**Target elastic constant C44 in crystals of two elements**

We search 13 crystals of two elements for an elastic constant C44 of 89 GPa, within 3 GPa. One candidate is calculated at a time, with MACE-MPA-0 in MACE 0.3.16. For each candidate, the volume per atom is known from earlier calculations. The table shows these values.

\begin{tabular}{lrr}
\hline
candidate & structure & volume per atom (Å³) \\
\hline
CuIr & P3m1 & 13.47 \\
HfCo & CsCl type & 15.60 \\
NbMo3 & R-3m & 16.28 \\
PtSn2 & fluorite & 23.52 \\
Al2Co & antifluorite & 14.82 \\
CdF2 & fluorite & 13.81 \\
Mn2W & P6\_3/mmc & 12.52 \\
Fe2Pd & I4/mmm & 13.44 \\
LaSm & R-3m & 35.45 \\
TiAg & CsCl type & 17.78 \\
CaEu & WC type & 42.82 \\
PtBi & NiAs type & 23.63 \\
SiGe & P-3m1 & 21.77 \\
\hline
\end{tabular}

Earlier results for crystals of two elements show that those with a larger volume per atom mostly have a lower elastic constant C44. This guides the choice.

First candidate: CaEu. Result: 8 GPa.

The result is below the target. Next is SiGe, whose volume per atom is smaller, at 21.77 Å³. It gives 40 GPa.

Too low. We pick a candidate with a smaller volume per atom, Mn2W (12.52 Å³). The result is 90 GPa.

This crystal meets the target of 89 GPa. The search ends here.